**Dependence of the volume per atom of CsW3O9 (P6/mmm) on strain along [0001] under uniaxial stress**

The target is a volume per atom of 14.86 Å³ ± 0.01 Å³ for CsW3O9 (P6/mmm). The strain along [0001] under uniaxial stress is varied, and each setting is evaluated with SevenNet-l3i5 in SevenNet. Of all conceivable settings, runs are possible only at -1, -0.5, 0, +0.5 and +1 %.

The first run, at −1 %, gave 14.61 Å³.

As the result is too low and stretching a crystal usually gives it more volume, the search was moved accordingly. With −0.5 %, 14.68 Å³ was obtained.

Joining the last two results by a straight line puts the target at roughly +0.79 %. At +1 %, the nearest available setting, the result was 14.87 Å³.

The target of 14.86 Å³ is thereby met within the tolerance, and the search was stopped.